The goal is a maximum zone-centre phonon frequency without LO shift of 619.7 cm⁻¹, within 6.0 cm⁻¹, among 12 crystals of space group Imm2 that contain nitrogen. The candidates are calculated one by one with PET-OMat-S in UPET 0.3.1. From previous calculations we already know the mean nearest-neighbour distance of each candidate. These values are listed here.

| candidate | mean nearest-neighbour distance (Å) |
|---|---|
| Ti2Mo2CN | 2.0518 |
| V4Ni4N | 2.0382 |
| Ta5NbN6 | 2.1010 |
| Ga5As4N | 2.2885 |
| Ga5P4N | 2.2259 |
| AlIn2As2N | 2.3514 |
| Ga5Sb4N | 2.4116 |
| TiTaVN3 | 2.1083 |
| Ta2NbCN2 | 2.1022 |
| ZrWN2 | 2.2090 |
| YScAlN3 | 2.1668 |
| ZrTi2Nb2N5 | 2.1611 |

Since earlier results for crystals of space group Imm2 that contain nitrogen show that those with a larger mean nearest-neighbour distance mostly have a lower maximum zone-centre phonon frequency without LO shift, we let the mean nearest-neighbour distance guide which candidate comes next.

For AlIn2As2N, the first candidate, the calculation yields 408.2 cm⁻¹.

Below target. The next choice is V4Ni4N, with a smaller mean nearest-neighbour distance of 2.0382 Å. Its result is 617.2 cm⁻¹.

This is the crystal we were looking for, so the search ends here, after two runs.